# Change in volume per atom across calcium-doped crystals: finding a crystal with a set value

Using UPET 0.3.1 and PET-OMAD-S, the change in volume per atom of 13 calcium-doped crystals is calculated candidate by candidate until one reaches −0.75 % within 0.10 %. Earlier calculations give the following values of distance to the site's neighbours for the candidates.

\begin{tabular}{lrrr}
\hline
candidate & crystal structure & defect & mean distance to neighbours (Å) \\
\hline
Pd & fcc & Ca-doped, cell of 27 atoms & 2.78 \\
Na3CuO2 & Ibam & Ca-doped, cell of 24 atoms & 2.29 \\
YSc5N6 & P-3m1 & Ca-doped, cell of 36 atoms & 2.37 \\
CdS & wurtzite & Ca-doped, cell of 36 atoms & 2.66 \\
CuInS2 & I-42d & Ca-doped, cell of 32 atoms & 2.64 \\
Cu10Hg2Sb4S13 & I-42m & Ca-doped, cell of 29 atoms & 2.74 \\
BaB6 & Pm-3m & Ca-doped, cell of 56 atoms & 3.10 \\
Y3Sc2InN6 & P2/m & Ca-doped, cell of 24 atoms & 2.46 \\
SrSiO3 & cubic perovskite & Ca-doped, cell of 40 atoms & 2.55 \\
ScInN2 & P4/mmm & Ca-doped, cell of 32 atoms & 2.40 \\
SrCl2 & fluorite & Ca-doped, cell of 48 atoms & 2.91 \\
MgIn7 & Fm-3m & Ca-doped, cell of 32 atoms & 3.33 \\
PbS & rock salt & Ca-doped, cell of 54 atoms & 2.86 \\
\hline
\end{tabular}

Among calcium-doped crystals, earlier results show that the change in volume per atom is mostly smaller where the distance to the site's neighbours is larger. This rule guides the search.

Starting with Ca-doped BaB6, the calculation gives a change in volume per atom of −0.97 %. As the value falls short of the target, the next candidate should have a smaller distance to the site's neighbours. This is Ca-doped SrCl2, at 2.91 Å, which gives −0.77 %. With this crystal the search ends after two runs.